For Hf2TiRuO8 (P2), I searched for the biaxial strain in the (100) plane that sets its mean nearest-neighbour distance to 1.9947 Å, within 0.0006 Å, using MACE-MPA-0 in MACE. I could only run the calculations at 0, +0.75, +1.5 and +2.25 %, so the answer has to come from those settings.

The first calculation, at 0 %, comes out at 1.9822 Å. So far the value was too low. It is well established that stretching a crystal usually moves its atoms apart, so the next setting to try was +1.5 %, and it gave 1.9905 Å.

By a straight line through the last two points, the target should lie around +2.26 %. At +2.25 %, the nearest setting, the result is 1.9948 Å. That is close enough to the target of 1.9947 Å, so the search ends after three runs.